**Candidates among crystals that contain niobium for a required longitudinal speed of sound**

For 13 crystals that contain niobium, the longitudinal speed of sound is computed one by one with PBEsol using VASP 6.6.1, until a value of 8.36 km/s within 0.10 km/s is found. Known values of the mean atomic mass are given for all candidates in the following table.

```
candidate           mean atomic mass (u)
Nb2AsP3 (Cm)                        58.9
CsKNb2O6 (P4/mmm)                   45.4
Nb2W2CN (P4mm)                      96.6
NbMnC2 (P6_3/mmc)                   43.0
Hf3NbC4 (Pm-3m)                     84.6
Rb2TaNbO6 (Fm-3m)                   54.1
NbCoIrRu (Pmmm)                    111.3
NbV3Fe4Sb4 (P-43m)                  79.7
TaNbP2 (Cm)                         84.0
TiNb2CN2 (I4/mmm)                   45.6
NbC (zinc blende)                   52.5
Nb2SiAs (P6_3/mmc)                  72.2
TaNbNi2 (P4/mmm)                    97.8
```

The choice is guided by earlier results for crystals that contain niobium, in which the longitudinal speed of sound is mostly lower where the mean atomic mass is higher.

The search is begun with NbV3Fe4Sb4, for which 5.68 km/s is obtained. As the value lies below the target, NbMnC2 is selected, having a lower mean atomic mass of 43.0 u. It gives 8.57 km/s. By a straight line through the last two points, the target lies near a mean atomic mass of 45.7 u. TiNb2CN2, with 45.6 u, comes closest and gives 8.43 km/s. The target, 8.36 km/s, is met by this crystal, which is therefore the one sought.